Question: which strain along [111] under uniaxial stress gives Na2O (antifluorite) a uniaxial stress of 0.65 GPa, to within 0.20 GPa? Runs with UPET at the PET-OMat-S+D3(BJ) level settle it. Runs are available only at -2.4, -1.2, +1.2 and +2.4 %.

The first run, at −1.2 %, gives −0.84 GPa.

The current value is too low. More stretching needs more tensile stress, so +1.2 % is the next choice, and it gives 0.79 GPa. That is within tolerance, so no further run is needed. The search took two runs.